Our question is simple to state: what strain along [001] under uniaxial stress brings the mean nearest-neighbour distance of TaNbN2 (Cm) to 2.077 Å, to within 0.001 Å? Calculations with LDA in VASP 6.6.1 will tell us. Runs are available at -1.2, 0, +1.2 and +2.4 % and at no other settings.

The first run, at 0 %, gives 2.070 Å. A value that is too low can be corrected with some basic physics: stretching a crystal usually moves its atoms apart. So we move to +1.2 %. This gives 2.074 Å.

A linear estimate from the last two runs points to about +2.1 %. The nearest setting available is +2.4 %, and there the result is 2.077 Å. We are now close enough to the target of 2.077 Å, and the search is complete after three runs.

It helps to collect all the runs in one place, so the table below gives them in the order they were made.

```
strain (%)	mean nearest-neighbour distance (Å)
0	2.070
1.2	2.074
2.4	2.077
```